The aim of this search is to find the strain along [010] under uniaxial stress at which the mean nearest-neighbour distance of KLiTa2O6 (Pmm2) reaches 2.0356 Å, within 0.0009 Å. The question is answered with MACE-MPA-0 calculations in MACE. For this question, the available settings are -1.6, -0.8, 0, +0.8 and +1.6 %. Runs at any setting in between cannot be made.

The first calculation, at +1.6 %, gives 2.0443 Å. So far the value is too high. Since stretching a crystal usually moves its atoms apart, the next setting should lie on the side that corrects this, and +0.8 % was chosen. It gave 2.0400 Å. By a linear estimate from the two most recent runs, the target lies at about -0.02 %. The calculation at the nearest available setting, 0 %, gives 2.0356 Å. This meets the target: at 0 % the result is 2.0356 Å, close enough to 2.0356 Å. The search took three runs.